Calculations with MS0 in VASP 6.6.1 are used to find, among 13 crystals that contain oxygen, a crystal with a formation energy of −2.256 eV/atom, within 0.100 eV/atom. The candidates are treated one at a time.

Previous calculations have established the volume per atom of each candidate. The table below presents these values.

```
candidate	structure	volume per atom (Å³)
BaTaNO2	P4mm	14.4
Mg2HfTiO6	R3	10.8
ZrHf3O8	I-42m	11.1
HfTiN2O	I4mm	15.6
Ti2N2O	Cmc2_1	16.5
As2SeO2	I4/mmm	14.2
Zr3HfO8	I-42m	11.3
Hf2N2O	I4/mmm	17.0
Ba3MgO	Pm-3m	35.0
Mg3Zn2O5	R-3m	9.5
SrTaNO2	P4mm	13.7
WMoO6	P4/n	13.7
MgSc3O	Pm-3m	18.2
```

Earlier results for crystals that contain oxygen show that those with a larger volume per atom mostly also have a higher formation energy. This tendency guides the choice of candidates here.

The search begins with Ba3MgO, for which the calculation gives −1.089 eV/atom. Since the result exceeds the target, the next candidate is chosen with a smaller volume per atom. This is MgSc3O, with a volume per atom of 18.2 Å³, and its calculation yields −1.280 eV/atom. The result is above the target, which points to a crystal with a smaller volume per atom. For Zr3HfO8, with a volume per atom of 11.3 Å³, the value obtained is −3.689 eV/atom. A linear estimate from the last two results puts the target near a volume per atom of 15.4 Å³. The closest remaining candidate is HfTiN2O (15.6 Å³), which yields −2.216 eV/atom. The result matches the target of −2.256 eV/atom within the tolerance, so this crystal is identified as the one sought.